### Identifying a crystal with a required longitudinal speed of sound among crystals that contain lanthanum

We sought, among 11 crystals that contain lanthanum, a crystal with a longitudinal speed of sound of 3.88 km/s, within 0.10 km/s. The longitudinal speed of sound was calculated for one candidate at a time with MACE-MPA-0 in MACE 0.3.16.

The mean nearest-neighbour distance of each candidate, as known from earlier calculations, is listed in the table below.

| candidate | mean nearest-neighbour distance (Å) |
|---|---|
| LaMg2SbO6 (R-3) | 2.0693 |
| LaYTa2O8 (C2) | 1.9907 |
| LaNiPd4 (Cmmm) | 2.6947 |
| LaAl2SbO6 (P4/mmm) | 2.0499 |
| LaSb (rock salt) | 3.2818 |
| La3YTa2Nb2O16 (C2) | 1.9929 |
| LaB2BrO4 (P-1) | 1.6799 |
| Ba2LaVCu2O8 (P4/mmm) | 2.1129 |
| LaNdB4C4 (P4/m) | 1.7849 |
| LaYCu2Te2O2 (P4mm) | 2.4869 |
| KLaTiRuO6 (P4mm) | 2.0976 |

The choice of the next candidate draws on earlier results for crystals that contain lanthanum, in which a larger mean nearest-neighbour distance was mostly accompanied by a lower longitudinal speed of sound. For LaB2BrO4, taken first, the result is 5.04 km/s. As the result exceeds the target, we turned to LaMg2SbO6, whose mean nearest-neighbour distance is larger (2.0693 Å). The calculated value is 6.76 km/s. The calculation for LaMg2SbO6 runs counter to the rule of thumb, indicating that factors other than the mean nearest-neighbour distance also play a role. Being above the target, this result points to a larger mean nearest-neighbour distance. LaSb, with 3.2818 Å, was therefore calculated next and gives 3.87 km/s. Its value matches the target of 3.88 km/s within the tolerance, so this is the crystal being looked for.